Fermi velocity of Mo (bcc) as a function of pressure

Calculations with PBE in CP2K 2026.2 were used to find the pressure giving Mo (bcc) a Fermi velocity of 8.259 ×10⁵ m/s, within 0.020 ×10⁵ m/s. Runs were possible only at the following settings: 0, 3, 6, 9 and 12 GPa.

At 9 GPa, the first run gave 8.185 ×10⁵ m/s.

The value was too low. With only one run, the direction was unknown, so a second run followed at 12 GPa, giving 8.262 ×10⁵ m/s.

This was close enough to 8.259 ×10⁵ m/s, and the search was closed after two runs.